PbSe (rock salt): solving for the thickness of a film with (110) faces that yields a given mean nearest-neighbour distance

The question here is at which thickness of a film with (110) faces the mean nearest-neighbour distance of PbSe (rock salt) reaches 2.853 Å, within 0.003 Å. We answer it with PBE calculations in GPAW 26.7.0. The set of settings that can be run is fixed to 4.4, 8.8, 13.2 and 17.6 Å.

The first run, at 17.6 Å, gives 2.920 Å. With the first run at the end of the range already too high, every remaining candidate lies on one side. The workflow picks 8.8 Å and obtains 2.876 Å. That moved in the right direction, though not far enough. The next run is at 4.4 Å, further on, and gives 2.851 Å. The result falls within the tolerance, which completes the search.

For reference, here are all of the runs from this section in the order they were made.

```
thickness (Å)  mean nearest-neighbour distance (Å)
17.6                                         2.920
8.8                                          2.876
4.4                                          2.851
```